We want to find the pressure at which Ba2NbBiO6 (P4/mmm) has a volume per atom of 15.212 Å³, to within 0.080 Å³. The calculations are done with PET-MAD-S 1.6 in UPET. The runs can only be carried out at the following settings: 0, 4, 8, 12 and 16 GPa.

The starting point is 0 GPa, with a result of 15.694 Å³. Known from physics: pressure lowers the volume per atom. With the current value too high, the search moves to 8 GPa and obtains 14.786 Å³. The last two runs, joined by a straight line, point to roughly 4.2 GPa. At 4 GPa, the nearest setting available, the result is 15.213 Å³. The target is reached within the tolerance after three runs, and the search is complete.